This record addresses the following question: at which biaxial strain in the (0001) plane does the minimum direct gap of WS2 (P6_3/mmc) reach 1.75 eV, within 0.03 eV? The answer is determined by calculations with optB86b-vdW in VASP. The search is restricted to the computed settings, namely -2.4, -1.2, 0, +1.2 and +2.4 %.

Starting at -1.2 %, the value obtained is 1.98 eV. As the result exceeds the target and its dependence is not yet known, a further run is made at +1.2 %. It gives 1.65 eV. A straight line through the last two runs reaches the target at about +0.5 %. The nearest available setting is 0 %, which gives 1.81 eV. For this entry no available setting is accepted. The target, 1.75 eV, falls between the results at 0 % and +1.2 %, two neighbouring settings, and neither is within the tolerance. The closest value, 1.81 eV, comes from 0 %. On a straight line between the two results the target corresponds to about +0.5 %.